Which of 13 crystals that contain nitrogen has a minimum direct gap of 1.45 eV, within 0.10 eV? The minimum direct gap was calculated for one candidate at a time with PBEsol in Quantum ESPRESSO 7.5. Earlier calculations provide the mean nearest-neighbour distance for every candidate, as given in the following table.

| candidate | mean nearest-neighbour distance (Å) |
|---|---|
| Al3BP2N2 (P-4m2) | 1.954 |
| Sc3GaN4 (Cmmm) | 2.182 |
| Y2Sc5InN8 (C222) | 2.241 |
| NaTiCuN2 (P-4m2) | 2.108 |
| Y3Sc2InN6 (P2/m) | 2.318 |
| AlPN2 (R3m) | 1.824 |
| Al2GaP2N (Imm2) | 2.164 |
| CsN3 (P4/mmm) | 1.699 |
| Al2InN3 (I-4m2) | 1.947 |
| NaNO3 (R-3c) | 1.486 |
| Sn3N4 (P31c) | 2.030 |
| YSc2InN4 (C2/m) | 2.269 |
| Ba2ZnN2 (I4/mmm) | 2.135 |

Earlier results for crystals that contain nitrogen show that those with a larger mean nearest-neighbour distance mostly have a smaller minimum direct gap. This tendency guides the choice of the next candidate.

The value obtained for Al3BP2N2, the starting candidate, is 0.37 eV. As the result falls short of the target, the search moves to a smaller mean nearest-neighbour distance. The next candidate, AlPN2 (1.824 Å), yields 1.46 eV. Since the value is within the tolerance, this crystal is identified as the one sought, and no further candidates need to be examined.